At which biaxial strain in the (0001) plane does MgGeO3 (R32) have a strain normal to the plane of -1.310 %, within 0.100 %? The calculations below, done with PBEsol in VASP, answer this. The setup allows runs at -2.4, -1.2, +1.2 and +2.4 % and at no other settings.

Run one, at -1.2 %: 0.703 %.

The value so far is too high. Since a crystal that is stretched in a plane usually gets thinner across it, the next run was +2.4 %, which gave -1.317 %.

That is close enough to -1.310 %, so no further runs are needed.